### A search over the share of In replaced by Na for a chosen film height of GaInO2 (single layer)

For GaInO2 (single layer), the goal is a film height of 3.1 Å within 0.1 Å, and PBE calculations in VASP 6.6.1 are used to find the share of In replaced by Na that achieves it. Runs were possible at 0, 33.3, 66.7 and 100 % and at no other settings, which limits the question to these points.

We begin at 33.3 %, which yields 3.7 Å. The result lies above the target, and with only one run the direction is unknown, so a second run follows at 0 %, giving 3.9 Å.

Since the last change took the result further from the target, we try 100 % on the other side and obtain 3.1 Å. This lies within the tolerance, so the search ends here.